## Selecting among crystals that contain lead by band gap

Which of 11 crystals that contain lead has a band gap of 1.40 eV, within 0.10 eV? To answer this, the candidates are calculated one at a time with r2SCAN+D4 in the unnamed code.

The candidates and their known values of mean atomic mass are shown below.

| candidate | structure | mean atomic mass (u) |
|---|---|---|
| PbZrO3 | Pm-3m | 69.3 |
| PbS | Cmcm | 119.6 |
| PbZrO3 | Amm2 | 69.3 |
| PbF2 | fluorite | 81.7 |
| PbSe | Cmcm | 143.1 |
| PbS | rock salt | 119.6 |
| CsPbI3 | cubic perovskite | 144.2 |
| CsPbCl3 | cubic perovskite | 89.3 |
| PbF2 | Pnma | 81.7 |
| PbI2 | R-3m | 153.7 |
| PbS | Pnma | 119.6 |

Among crystals that contain lead, the mean atomic mass and the band gap mostly move in opposite directions. So a higher mean atomic mass points to a smaller band gap. This guides the next choice.

1. PbSe is the first candidate. Its band gap is 1.23 eV.
2. This is too low. So the next candidate should have a lower mean atomic mass. It is PbS (Cmcm), with a mean atomic mass of 119.6 u. It gives 1.40 eV.

The value is close enough to 1.40 eV. This crystal is therefore the answer.